The aim is to find which of 11 crystals of space group C2/c has a mean nearest-neighbour distance of 1.93 Å, to within 0.03 Å. The mean nearest-neighbour distance is calculated for one candidate at a time with MACE-MPA-0 in MACE. For each candidate, the mean atomic mass is known in advance:

| candidate | mean atomic mass (u) |
|---|---|
| Li2CO3 | 12.31 |
| Na2LiAgO2 | 32.13 |
| ScAlO3 | 23.99 |
| Sr2InPd2 | 100.58 |
| Ti3CN2 | 30.60 |
| AlGa2N3 | 34.74 |
| Cu2GeO2 | 46.34 |
| Co2Ir | 103.36 |
| PdP2 | 56.12 |
| MoP4 | 43.97 |
| Na2TaNbO6 | 41.58 |

In earlier results for crystals of space group C2/c, those with a higher mean atomic mass have mostly had a larger mean nearest-neighbour distance. This trend, which holds for crystals of space group C2/c, is used to guide the choice.

The first candidate is MoP4, with a mean nearest-neighbour distance of 2.23 Å. As the result is too high, the search moves to a lower mean atomic mass, choosing ScAlO3 (23.99 u). This gives 1.92 Å. That matches the target of 1.93 Å, and the search stops after two runs.